Out of 9 crystals of three elements, I wanted one whose formation energy came to -0.2976 eV/atom within 0.0500 eV/atom. I ran rev-vdW-DF2 calculations in VASP 6.6.1, one candidate after another.

The table below gives the known mean atomic mass of each candidate.

```
candidate          mean atomic mass (u)
CoAuSn4 (C2/m)                   121.79
Re4Te7Se (P3m1)                  143.08
Au2Ge2Te5 (P-3m1)                130.80
Sn3PbO4 (Cm)                      78.42
SnPTe3 (C2/m)                    106.50
Bi2Sb2O3 (R-3m)                  101.35
WMoTe4 (Pmma)                    131.70
Sn4SeS7 (P3m1)                    64.85
TaVO4 (P-4m2)                     49.31
```

For crystals of three elements, a higher mean atomic mass had mostly gone with a higher formation energy in earlier results. I chose candidates with that in mind.

The search began with SnPTe3, for which I got 0.0140 eV/atom.

Too high, so I moved to a lower mean atomic mass and tried Sn3PbO4, whose mean atomic mass is 78.42 u. The result was -1.3066 eV/atom.

A linear estimate from the previous two results put the target at a mean atomic mass near 99.87 u. Next was Bi2Sb2O3, whose mean atomic mass of 101.35 u was the closest left, and it came out at -0.7523 eV/atom.

After three runs, I stopped the search with nothing found. The target was -0.2976 eV/atom. The results and the search rule put the wanted mean atomic mass between 101.35 u and 106.50 u, and no candidate left untried had a mean atomic mass there. The nearest we got was SnPTe3, with 0.0140 eV/atom.